At what biaxial strain in the (001) plane is the in-plane stress of Co6Pd (C2/m) equal to −3.628 GPa, within 0.600 GPa? We settle this with PET-OMat-S calculations in UPET 0.3.1. Only the settings -2.4, -1.2, +1.2 and +2.4 % can actually be computed here.

We start at +2.4 % and get 5.770 GPa. The current value is too high. From physics, more stretching needs more tensile stress, so the search moves on to −1.2 %. The result is −3.278 GPa. This is within the tolerance, and no further runs are needed.